**Control of the lattice parameter b of YSc2Al2GaN6 (C2) by way of the pressure**

At which pressure does the lattice parameter b of YSc2Al2GaN6 (C2) reach 9.44 Å, within 0.01 Å? Calculations with PBE in VASP 6.6.1 are used to find out. Calculations are available only at 0, 2, 4 and 6 GPa.

A first calculation at 2 GPa yields 9.49 Å.

The value so far is too high. Since pressure usually shortens the lattice parameters, the next setting is 6 GPa. It gives 9.39 Å.

By a linear estimate from the two most recent runs, the target lies at about 4.0 GPa. At 4 GPa, the nearest available setting, the result is 9.44 Å.

This is within the tolerance, and the search ends.